**Finding a crystal with a set longitudinal speed of sound among crystals that contain oxygen**

Of 16 crystals that contain oxygen, we looked for one with a longitudinal speed of sound of 6.41 km/s to within 0.10 km/s, calculating the longitudinal speed of sound with PBE in the unnamed code for one candidate at a time.

Values of volume per atom for all candidates were already available from earlier calculations:

| candidate | structure | volume per atom (Å³) |
|---|---|---|
| TiMnO3 | R-3 | 10.96 |
| Li2TiCoO4 | C2/m | 9.17 |
| ScGa3O6 | R3 | 10.53 |
| SrCaHf2O6 | Pmm2 | 14.30 |
| KHf2BiO6 | C2/m | 18.60 |
| HfO2 | I4_1/amd | 14.33 |
| YGaO3 | R3c | 11.73 |
| AlGa3In4O12 | R3 | 11.25 |
| GeSn3O8 | P2/m | 11.85 |
| KYHf2O6 | Fm-3m | 13.96 |
| HfSnO4 | C2/m | 14.31 |
| MgGa2O4 | R3m | 10.66 |
| Ba3SrO4 | Pm-3m | 20.71 |
| Zr2GeO6 | C2 | 21.73 |
| Ca2NbBiO6 | Amm2 | 21.77 |
| Zr3TiO8 | C222 | 13.83 |

Earlier results for crystals that contain oxygen showed that those with a larger volume per atom mostly had a lower longitudinal speed of sound, and this guided the choice.

1. First, Li2TiCoO4 was calculated and gave 6.88 km/s.
2. The result was above the target, so MgGa2O4 came next, at a larger volume per atom of 10.66 Å³. It gave 7.25 km/s.
3. MgGa2O4 did not follow the rule of thumb, and its result moved away from the target. The volume per atom was clearly not all that mattered, and we kept going. Since the result was too high, we chose Zr3TiO8, with a larger volume per atom of 13.83 Å³. It gave 7.16 km/s.
4. The value exceeded the target, so we moved to a larger volume per atom and took HfSnO4 (14.31 Å³), which gave 5.63 km/s.
5. The result was below the target, so KYHf2O6 came next, at a smaller volume per atom of 13.96 Å³. It gave 6.43 km/s.

This was the crystal being looked for, and the search ended there.